Choosing the biaxial strain in the (110) plane that gives Co3Cu (I4/mmm) a target strain normal to the plane

For Co3Cu (I4/mmm), we look for the biaxial strain in the (110) plane at which the strain normal to the plane comes to −1.19 %, allowing a deviation of 0.10 %. Each run uses PET-OMat-S in UPET 0.3.1. Calculations are available only at the following settings: -1.6, -0.8, +0.8 and +1.6 %.

A first calculation at +0.8 % returns −0.64 %.

Physics tells us that a crystal that is stretched in a plane usually gets thinner across it. With the current value too high, the search moves to +1.6 %, which gives −1.20 %.

This is within the tolerance, so the search ends.